# Finding the biaxial strain in the (11-20) plane at which LiNbO3 (R3c) reached the density we wanted

We wanted to find the biaxial strain in the (11-20) plane at which LiNbO3 (R3c) had a density of 4.53 g/cm³, give or take 0.02 g/cm³. For that we ran PBEsol in SIESTA. Only the settings -3, -1.5, 0, +1.5 and +3 % are admissible for the calculations.

At -3 %, the starting point, the calculation gave 4.83 g/cm³. Since stretching a crystal usually lowers its density, and our value was too high, we went to 0 % next. It came out at 4.63 g/cm³. Going by a straight line through the two latest results, the target sat at roughly +1.5 %. The closest setting on offer was +1.5 %, which came out at 4.54 g/cm³. The run at +1.5 % gave 4.54 g/cm³, which met the target of 4.53 g/cm³. In all we had made three runs.